We want to find the pressure at which Ba2CuAuAs2 (P-6m2) has a lattice parameter a of 4.366 Å, give or take 0.005 Å. To find it, we run PBEsol in GPAW. Runs exist for 0, 2, 4, 6 and 8 GPa. Those are the only settings we can pick from.

We start at 0 GPa and get 4.429 Å. The current value is too high. It is known that pressure usually shortens the lattice parameters. Following that, the next setting is 2 GPa, with a result of 4.395 Å. A straight line through the last two results hits the target at roughly 3.7 GPa. The nearest setting to that is 4 GPa, which gives 4.368 Å. That meets the target of 4.366 Å within the tolerance. The search took three runs in total.

To keep track, the table below lists every run so far in the order it was carried out.

```
pressure (GPa)	a (Å)
0	4.429
2	4.395
4	4.368
```